# A crystal with the target volume per atom among crystals of four elements

Which of 12 crystals of four elements has a volume per atom of 22.4 Å³, within 0.8 Å³? To answer this, I calculated the volume per atom of one candidate after another with PET-OMat-S in UPET. For all candidates, the mean atomic mass is known beforehand. The values are listed below.

```
candidate          mean atomic mass (u)
Mg3Zn2Se2S3 (Cm)                   45.8
CaY2Te2Se2 (P2/m)                  90.1
Li3PdRu3O8 (R-3m)                  37.2
SnPbTeS (P4/mmm)                  121.4
GaInBN3 (Imm2)                     39.6
ZnCdTeSe (R3m)                     96.1
HfTiCrN3 (P3m1)                    53.4
CrFeBSb (Pmn2_1)                   60.1
Ga2In2AsP3 (Pmm2)                  67.1
ZrTiPb2O6 (I4mm)                   64.9
CuAg2Br2Cl (P3m1)                  79.1
La2AlNiO6 (R-3)                    45.9
```

Among crystals of four elements, a higher mean atomic mass has mostly gone with a larger volume per atom in earlier results, and I chose candidates accordingly.

For the first candidate, HfTiCrN3, the calculation gives 10.0 Å³.

To raise the result, I turned to CaY2Te2Se2, which has a higher mean atomic mass of 90.1 u. Its result is 32.1 Å³.

From a linear estimate based on the last two results, the target corresponds to a mean atomic mass near 74.0 u. The closest remaining candidate is CuAg2Br2Cl, with 79.1 u. Its result is 22.0 Å³.

The search therefore ends here, with this crystal as the one sought.